The aim is to find, among 11 crystals that contain calcium, one with an elastic constant C11 of 52.5 GPa ± 5.0 GPa. Candidates are calculated one by one with SevenNet-l3i5 in SevenNet.

Earlier calculations provide the formation energy for all candidates. They are listed here.

| candidate | structure | formation energy (eV/atom) |
|---|---|---|
| Ca3La3Pb2 | R-3m | -0.389 |
| Ca3In2 | P4/mbm | -0.404 |
| CaSc2HfO6 | R3 | -3.440 |
| BaCaAs | I4/mmm | -0.787 |
| CaMgGe | half-Heusler | -0.504 |
| Na3CaLuSe4 | P-43m | -1.250 |
| BaCa2F6 | P-3m1 | -3.911 |
| SrCa2F6 | P-3m1 | -3.966 |
| Ca5Te4O | I4/mmm | -1.722 |
| K2CaF4 | I4/mmm | -3.273 |
| CaRuTeO2 | P4/mmm | -0.847 |

Earlier data on crystals that contain calcium show a trend. A higher formation energy mostly comes with a lower elastic constant C11.

We start with CaSc2HfO6, which gives 270.5 GPa. To bring the value down, a crystal with a higher formation energy is chosen. This is Ca3La3Pb2 (-0.389 eV/atom), which gives 54.0 GPa. This crystal is the one that was looked for.